Which of 9 crystals of space group P3m1 that contain nitrogen has a lattice parameter a of 3.39 Å, within 0.02 Å? The lattice parameter a is calculated with PBEsol+D3 in SIESTA, one candidate at a time.

For all candidates the mean atomic mass is known in advance, as listed here.

| candidate | mean atomic mass (u) |
|---|---|
| MgGeN2 | 31 |
| AlIn5N6 | 57 |
| AlIn2N3 | 50 |
| GaInN2 | 53 |
| Ga3AlN4 | 37 |
| GaAlN2 | 31 |
| In6SbAs3N2 | 89 |
| Ga6SbAs3N2 | 66 |
| Al6SbAs3N2 | 45 |

The choice is guided by earlier results for crystals of space group P3m1 that contain nitrogen: in these, a higher mean atomic mass mostly accompanies a larger lattice parameter a. For the first candidate, AlIn5N6, the lattice parameter a is found to be 3.47 Å. The value lies above the target. The next candidate has a lower mean atomic mass: AlIn2N3, at 50 u, which gives 3.39 Å. This crystal is the one sought, and the search ends here.